Let's search 9 crystals that contain tungsten for one whose formation energy comes to -0.379 eV/atom, within 0.050 eV/atom, calculating one candidate at a time with PBEsol in SIESTA. So we start from what earlier calculations give for the mean nearest-neighbour distance of each candidate:

| candidate | structure | mean nearest-neighbour distance (Å) |
|---|---|---|
| ZrW3Si7Ge | I4mm | 2.641 |
| TaW | CsCl type | 2.782 |
| Ta4W2CN5 | Pm | 2.058 |
| VW2Mo3C6 | P3m1 | 2.167 |
| W3Mo | P2/m | 2.726 |
| CdWPb2O6 | Imm2 | 2.049 |
| RuW3 | P2/m | 2.682 |
| TiWN2 | P-3m1 | 2.141 |
| Ni6WMo | P-6m2 | 2.511 |

Earlier results for crystals that contain tungsten show that those with a larger mean nearest-neighbour distance mostly have a higher formation energy, so we use that to choose. Our first calculation is for TaW, which comes to -0.101 eV/atom. The value is too high. A crystal with a smaller mean nearest-neighbour distance is taken next, ZrW3Si7Ge (2.641 Å), and gives -0.397 eV/atom. Here we have it: this crystal is the one we wanted.